Which of the crystals that contain nitrogen reaches the target shear modulus

The study searches 11 crystals that contain nitrogen for one with a shear modulus of 130.3 GPa, within 4.0 GPa. We compute the shear modulus for one candidate after another, using MACE-MPA-0 in MACE 0.3.16. The table below lists the formation energy of every candidate from earlier calculations.

```
candidate  structure  formation energy (eV/atom)
AlGaIn4N6         Cm                     -0.3016
ScAlGaN3        P3m1                     -1.0418
Ta3Nb3CN2       P3m1                     -0.7510
Hf3CN2          Immm                     -1.6191
Ta2WN3         P-62m                     -0.7939
SiSnN2O           Cc                     -0.9954
Sc4GaN5         R-3m                     -1.5754
Hf2Ti2CN       I-4m2                     -0.9515
Ti2SnCN2        P3m1                     -0.5921
Mn2FeC6N6      P-31m                      0.1019
Zr4HfN5         I4/m                     -1.7623
```

Among crystals that contain nitrogen, a higher formation energy mostly goes with a lower shear modulus, according to earlier results. The search uses this to pick the next candidate.

1. SiSnN2O comes first and gives 44.1 GPa.
2. Too low. The next candidate, Zr4HfN5, has a lower formation energy (-1.7623 eV/atom) and yields 128.3 GPa.

That meets the target of 130.3 GPa: Zr4HfN5 gives 128.3 GPa, after two runs in total.